# Locating the biaxial strain in the (0001) plane at which SiC (P6_3mc) attains a prescribed electronic permittivity

We ask what biaxial strain in the (0001) plane brings the electronic permittivity of SiC (P6_3mc) to 7.173, allowing a deviation of 0.004. The answer is sought through calculations with PBEsol in VASP. It should be kept in mind that the available settings are restricted to -1, -0.5, 0, +0.5 and +1 %, and no calculation can be performed between or beyond them.

A first calculation at 0 % yields 7.209. As the result is too high and one run is not enough to tell the direction, we try +1 % next, which gives 7.253. On a linear estimate based on the last two runs the target lies at roughly -0.82 %. Of the settings available, -1 % comes closest, and there the result is 7.173. This lies within the tolerance, and the search ends here.